Using VASP with PBEsol, the workflow calculates the shear modulus of 10 crystals of space group R-3 one by one until it finds a value of 69.3 GPa, within 4.0 GPa.

The following table gives the volume per atom of the candidates, taken from calculations made earlier.

| candidate | volume per atom (Å³) |
|---|---|
| AlGaS3 | 17.5 |
| Na2SnTeO6 | 11.7 |
| LiBiF6 | 13.6 |
| AlGaO3 | 9.1 |
| Mg6TeSO12 | 10.4 |
| Pd3PtAs8 | 17.9 |
| AlGaSe3 | 20.8 |
| Mg6WSeO12 | 10.5 |
| Al6MoO12 | 9.1 |
| MgPdF6 | 12.1 |

Among crystals of space group R-3, earlier results show that those with a larger volume per atom mostly have a lower shear modulus. This guides the choice of the next candidate.

For Al6MoO12, the first crystal calculated, the shear modulus is 118.3 GPa.

This is too high, so the next candidate should have a larger volume per atom. The choice is LiBiF6, whose volume per atom is 13.6 Å³, and it gives 15.6 GPa.

Following a straight line through the previous two results, the target should lie at a volume per atom near 11.2 Å³. Of the crystals not yet calculated, Na2SnTeO6 (11.7 Å³) is closest, giving 71.3 GPa.

This crystal is therefore the one the search was looking for, and the search ends after three runs.